Calculations with PBE in the unnamed code were used to find the share of Te replaced by S that brought the lattice parameter a of ZrTe (WC type) to 3.596 Å, within 0.020 Å. Runs were possible only at 0, 33.3, 66.7 and 100 %.

The first run, at 0 %, gave 3.795 Å. The first run had used a setting at one end of the range, and its result was too high. Only settings on one side were left, so 66.7 % came next. It gave 3.591 Å. That met the target within the tolerance. The search was closed after two runs.